To find which of 10 films that contain cadmium reaches a surface energy of 0.78 J/m² within 0.01 J/m², we ran Stillinger-Weber calculations in LAMMPS, one candidate at a time. From earlier calculations we had the following values of mean nearest-neighbour distance for the candidates.

| candidate | crystal structure | film | mean nearest-neighbour distance (Å) |
|---|---|---|---|
| Zn2CdSe2S(010) | Cm | 8.1 Å | 2.4240 |
| CdHg4S5(11-20) | R3m | 8.3 Å | 2.5328 |
| Zn3Cd3TeSe3S2(10-10) | P31m | 6.3 Å | 2.4615 |
| Cd4SeS3(11-20) | P3m1 | 10.6 Å | 2.5360 |
| CdZnS2(11-20) | R3m | 11.8 Å | 2.3865 |
| Cd2HgSeS2(11-20) | P3m1 | 8.4 Å | 2.5424 |
| Cd5TeSe2S2(100) | Imm2 | 8.6 Å | 2.5840 |
| Zn2CdS3(100) | Cmc2_1 | 17.8 Å | 2.3751 |
| Cd5SeS4(100) | Imm2 | 8.3 Å | 2.5351 |
| Cd3Hg2SeS4(100) | I-4m2 | 8.3 Å | 2.5396 |

Earlier results had shown that, for films that contain cadmium, the mean nearest-neighbour distance and surface energy mostly move in opposite directions, a larger mean nearest-neighbour distance going with a lower surface energy. This informed the choice.

The first candidate was Zn2CdS3(100), and its surface energy came out as 1.13 J/m². This was too high, so a crystal with a larger mean nearest-neighbour distance came next: Cd5TeSe2S2(100), whose mean nearest-neighbour distance is 2.5840 Å. It gave 0.76 J/m². Since the result was too low, we chose Cd2HgSeS2(11-20), with a smaller mean nearest-neighbour distance (2.5424 Å). Its result was 0.78 J/m². This was the crystal we were looking for, so the search ended after three runs.